### Finding the share of Si replaced by Ge at which HfSiS (P4/nmm) reaches a target lattice parameter a

The task is to tune the share of Si replaced by Ge for HfSiS (P4/nmm) until its lattice parameter a is 3.557 Å, give or take 0.005 Å. Each run is a PBEsol calculation in VASP 6.6.1. Only 0, 25, 50, 75 and 100 % can be used as settings.

First run: 50 %. Result: 3.543 Å. Too low. With one point the direction is unclear. A second run at 75 % gives 3.566 Å. Result: no setting works. 50 % and 75 % sit next to each other and bracket 3.557 Å. Neither is close enough. The nearest is 75 % at 3.566 Å. Interpolating linearly between them gives about 65 %.